Which of 10 crystals of space group P2/m has a shear modulus of 198.76 GPa, within 6.00 GPa? We answer this by calculating the shear modulus of one candidate after another with PET-MAD-S 1.6+D3(BJ) in UPET 0.3.1. The volume per atom of each candidate is known from earlier calculations and is listed below.

```
candidate,volume per atom (Å³)
BiSbTeSe2,29.70
GeSnS4,21.29
YSc5N6,11.69
Zr3HfSn4S16,23.23
PtSnS4,20.72
MgZnCl4,21.35
ZrPtS4,20.77
CaMgZn4As4,19.55
YSc2Al3N6,10.78
Si3GeO8,8.10
```

Earlier results for crystals of space group P2/m show that those with a larger volume per atom mostly have a lower shear modulus. This guides the choice of candidates.

For ZrPtS4, the first candidate, the shear modulus comes out as 24.51 GPa. Being below the target, the result calls for a smaller volume per atom. The next candidate, Si3GeO8 at 8.10 Å³, gives 200.36 GPa. With a result matching 198.76 GPa, this crystal is the one sought, identified after two runs.